The question was at which share of Pt replaced by Ag the lattice parameter b of Pt4SiGe3 (Pm) would reach 3.6861 Å, within 0.0002 Å. Calculations with PET-OMat-S in UPET 0.3.1 were used to answer it. Calculations could be performed at 0, 6.25, 12.5 and 25 %, and at these settings alone.

A first run was made at 12.5 %. It gave 3.6867 Å. As the result lay above the target and the direction was not yet known, a second run was made at 0 %. This gave 3.6826 Å.

The runs at 0 % and 12.5 % enclosed the target. The next setting, 6.25 %, was taken from between them and gave 3.6862 Å. This lay within the tolerance of the target, and the search ended there after three runs.